Exercise: setting the strain normal to the plane of BaSrTi2O6 (Pm) by changing the biaxial strain in the (100) plane

Here the task is to tune the biaxial strain in the (100) plane until the strain normal to the plane of BaSrTi2O6 (Pm) is 1.12 %, within 0.20 %. The runs are done with PET-OMAD-S in UPET 0.3.1. Keep in mind that runs exist for -1.6, -0.8, +0.8 and +1.6 % only.

We start at −1.6 % and get 2.43 %.

At this point the result is too high, and a crystal that is stretched in a plane usually gets thinner across it. The search therefore continues with −0.8 %, which yields 1.14 %.

We are within the tolerance now, so the search stops here after two runs.